# Finding the shear strain between [11-20] and [1-100] that gives HfTiN2 (P-6m2) a target mean nearest-neighbour distance

For HfTiN2 (P-6m2), the shear strain between [11-20] and [1-100] is varied until the mean nearest-neighbour distance reaches 2.1814 Å within 0.0007 Å. Each run is a MACE-MPA-0 calculation in MACE 0.3.16. The data set covers 0, +0.75, +1.5 and +2.25 % and no intermediate settings.

Starting at 0 % gives a value of 2.1863 Å. Starting from an end of the range produced a value that was too high, so all remaining candidates lie on one side. Next in line is +1.5 %, with a result of 2.1776 Å.

By a linear estimate from the last two runs, the target lies at about +0.84 %. Running at +0.75 %, the nearest available setting, gives 2.1819 Å. With the target of 2.1814 Å met within the tolerance, the search ends.